For SnS2 (CdI2 type), the biaxial strain in the (0001) plane is sought at which the phonon-limited electron mobility at 300 K normal to the strained plane equals 65.99 cm²/(V s) to within 0.10 cm²/(V s). The phonon-limited electron mobility at 300 K normal to the strained plane is calculated with PBE+D3(BJ) using Quantum ESPRESSO. The mobility also draws on other calculations: HSE06 bands from VASP, and GGA electron–phonon couplings from Quantum ESPRESSO. It should be recorded that runs were possible at -1, -0.5, 0, +0.5 and +1 % and at no other settings.

The initial run at 0 % returned 65.62 cm²/(V s). As the value is too low and the direction is not yet known, a second point was calculated at −0.5 %. The result was 58.77 cm²/(V s).

The direction taken was wrong. The next calculation, at +1 % on the other side, gave 67.38 cm²/(V s). The runs at 0 % and +1 % fall on either side of the target. The next calculation, at +0.5 %, gave 66.29 cm²/(V s). The target of 65.99 cm²/(V s) is bracketed by the results for 0 % and +0.5 %, which are neighbours among the available settings. Both miss the tolerance, so no setting is accepted. The result for +0.5 % is the closest, at 66.29 cm²/(V s). By linear interpolation the target would be reached at about +0.28 %.